The aim is to identify which of 15 sheets that contain arsenic has an ionisation energy of 5.86 eV, to within 0.08 eV. The ionisation energy is calculated with PBEsol in VASP, one candidate at a time. Values of the band gap, obtained in earlier calculations, are available for all candidates and are given below.

| candidate | band gap (eV) |
|---|---|
| SbAsI6 | 2.0 |
| Si3As2P | 1.4 |
| Si3AsP2 | 1.5 |
| AlBAs2 | 1.4 |
| CdAsO3 | 1.1 |
| BiAsTe2Se | 0.5 |
| Sb2As2Te5S | 0.4 |
| B2AsN | 1.1 |
| BiAsS3 | 1.3 |
| SnAsSe | 1.7 |
| AsI3 | 2.2 |
| In2SbAsTe3Se3 | 0.4 |
| CdSnAs2S6 | 1.1 |
| SiAs | 1.5 |
| As2BrClO2 | 2.8 |

For sheets that contain arsenic, previous results suggest that the band gap and the ionisation energy tend to rise together: those with a larger band gap mostly have a higher ionisation energy. This serves as a guide in the present search.

1. The search begins with Sb2As2Te5S, for which the calculation gives 4.64 eV.
2. To raise the result, a candidate with a larger band gap is selected, namely Si3AsP2 (1.5 eV). It yields 5.57 eV.
3. Drawing a straight line through the two most recent results, the target corresponds to a band gap of roughly 1.8 eV. Among the candidates left, SnAsSe, with 1.7 eV, lies closest, and its calculation gives 5.80 eV.

As this value is within the tolerance of the target, the search is concluded, and this crystal is the one sought.